**Matching a target ionisation energy within films with (11-20) faces**

Which of these 10 films with (11-20) faces reaches an ionisation energy of 5.13 eV (within 0.04 eV)? We check one candidate after another with PBEsol calculations in VASP. The crystal structures had been relaxed with LDA before these calculations. From previous calculations, we already know the band gap of every candidate. They are listed below.

| candidate | crystal structure | film | band gap (eV) |
|---|---|---|---|
| Al2GaP3(11-20) | P3m1 | 9.6 Å | 0.874 |
| Zn2AsBr(11-20) | R3m | 10.1 Å | 0.788 |
| AlB3As2P2(11-20) | R3m | 8.5 Å | 0.317 |
| Cd2TeSe(11-20) | P3m1 | 8.8 Å | 1.604 |
| ScInCdO4(11-20) | R3m | 8.5 Å | 1.637 |
| Zn3Cd2Se2S3(11-20) | R3m | 7.9 Å | 2.101 |
| Ba2PCl(11-20) | R-3m | 9.1 Å | 1.082 |
| MgSiO3(11-20) | R-3 | 7.1 Å | 3.617 |
| Hg2TeSe(11-20) | P3m1 | 8.8 Å | 0.790 |
| AlInSbAs(11-20) | P3m1 | 4.3 Å | 1.551 |

Among films with (11-20) faces, a larger band gap has mostly gone together with a higher ionisation energy in earlier results, which helps guide the choice here.

The first candidate, Al2GaP3(11-20), gives 5.57 eV. To bring the value down, we choose a crystal with a smaller band gap, namely AlB3As2P2(11-20) (0.317 eV). The result is 5.12 eV. So this crystal matches within the tolerance, and the search stops here.